## Finding a crystal with a chosen effective electron mass among crystals of space group I-4m2

I searched 16 crystals of space group I-4m2 for an effective electron mass of 0.5 mₑ, allowing 0.1 mₑ either way, calculating one candidate at a time with r2SCAN in VASP 6.6.1. Before these calculations, the crystal structures were relaxed with PBE.

Here are the candidates with their minimum direct gap, as found in earlier calculations:

```
candidate  minimum direct gap (eV)
Sc2AlN3                       2.78
Si4SnC5                       1.57
Hf2SiSnO8                     3.93
HfGe2SnO8                     2.69
Al2InP2N                      0.65
Cd5TeSe4                      0.82
Al2GaP2N                      0.74
Zn4CdSe5                      1.46
Zn4CdTe5                      1.44
TaSi2BiO8                     2.01
ScSnSe2I                      0.88
Zn4PbS5                       2.00
YTaSi2O8                      3.91
ScTaO4                        3.44
Mg5Se3S2                      3.35
Zr2TiSiO8                     3.96
```

The choice of candidates follows earlier results for crystals of space group I-4m2: there, those whose minimum direct gap is larger mostly have an effective electron mass that is larger as well. I started with Mg5Se3S2, whose effective electron mass came out as 0.2 mₑ. The result was below the target, so the next run was Hf2SiSnO8, with its larger minimum direct gap of 3.93 eV. It gave 0.6 mₑ. That matches the target of 0.5 mₑ within the tolerance, which makes this crystal the one sought. The search took two runs.